In this example we have 13 crystals that contain gallium and want to find one whose band gap is 0.606 eV, within 0.080 eV. The band gap is calculated for one candidate at a time, using LAK in VASP 6.6.1. The geometry of each crystal was taken from a previous relaxation, which used PBE as its method. The following table lists the candidates together with their mean atomic mass, which is already known.

```json
[
  {"candidate": "AlGa5P2N4 (Cm)", "mean atomic mass (u)": 41.13},
  {"candidate": "Sc2GaN3 (Immm)", "mean atomic mass (u)": 33.61},
  {"candidate": "GaInSb2 (P-4m2)", "mean atomic mass (u)": 107.02},
  {"candidate": "ScTi4TaGa8 (C2/m)", "mean atomic mass (u)": 69.65},
  {"candidate": "Ga2Au (I4/mcm)", "mean atomic mass (u)": 112.14},
  {"candidate": "Ga2InP3 (Imm2)", "mean atomic mass (u)": 57.86},
  {"candidate": "ScAlGa2O6 (Cm)", "mean atomic mass (u)": 30.74},
  {"candidate": "Al3Ga2As3P2 (Cm)", "mean atomic mass (u)": 50.71},
  {"candidate": "AlGa2InSb4 (P1)", "mean atomic mass (u)": 96.04},
  {"candidate": "AlGaIn2As4 (Pm)", "mean atomic mass (u)": 78.25},
  {"candidate": "Ga2InN3 (Imm2)", "mean atomic mass (u)": 49.38},
  {"candidate": "GaPd3 (Cu3Au type)", "mean atomic mass (u)": 97.25},
  {"candidate": "GaInP2 (Pmc2_1)", "mean atomic mass (u)": 61.62}
]
```

A helpful pattern comes from earlier results for crystals that contain gallium: when the mean atomic mass is higher, the band gap is mostly smaller. We use this to decide where to look.

1. A first calculation for GaPd3 gives 0.000 eV.
2. The result is too low. Following our rule, we turn to AlGaIn2As4, which has a lower mean atomic mass of 78.25 u, and obtain 0.706 eV.
3. Since the result is too high, the next candidate should have a higher mean atomic mass. AlGa2InSb4, at 96.04 u, gives 0.560 eV.

That is close enough to 0.606 eV, which makes this crystal the one we wanted. We needed three runs to find it.